Finding a crystal with a chosen density of states near the Fermi level among films with (110) faces

To find which of 11 films with (110) faces has a density of states near the Fermi level of 0.364 states/eV per atom within 0.040 states/eV per atom, I calculated the density of states near the Fermi level for one candidate at a time with PBE in CP2K.

Earlier calculations give the following mean nearest-neighbour distances for the candidates:

```
candidate	crystal structure	film	mean nearest-neighbour distance (Å)
NiPtSiGe(110)	P4mm	4.7 Å	2.45
WGe2(110)	I4/mmm	11.7 Å	2.61
VN(110)	zinc blende	4.6 Å	1.86
Ta2NbC3(110)	–	9 Å, Nb at the surface	2.16
Pt(110)	fcc	4.2 Å	2.68
Ti2CN(110)	P4/mmm	6.4 Å	2.09
NiRuSi2(110)	–	8 Å, Ru at the surface	2.44
Mo(110)	bcc	6.7 Å	2.68
NiPtSi(110)	I-4m2	3.9 Å	2.38
TiSi(110)	rock salt	9.0 Å	2.51
NiPtRu2(110)	P4mm	7.6 Å	2.54
```

Looking at earlier results for films with (110) faces, the ones with a larger mean nearest-neighbour distance mostly show a higher density of states near the Fermi level, so the mean nearest-neighbour distance serves as a guide in the choice. The calculation for WGe2(110), the first candidate, gives 0.578 states/eV per atom. That is too high, so the next candidate should have a smaller mean nearest-neighbour distance: NiPtRu2(110), with 2.54 Å. It gives 1.371 states/eV per atom. Contrary to the rule of thumb, NiPtRu2(110) ends up further from the target, so other things besides the mean nearest-neighbour distance matter. We are above the target, so I chose Ta2NbC3(110), which has a smaller mean nearest-neighbour distance (2.16 Å). The calculation gives 0.358 states/eV per atom. So this crystal is the one, found after three runs.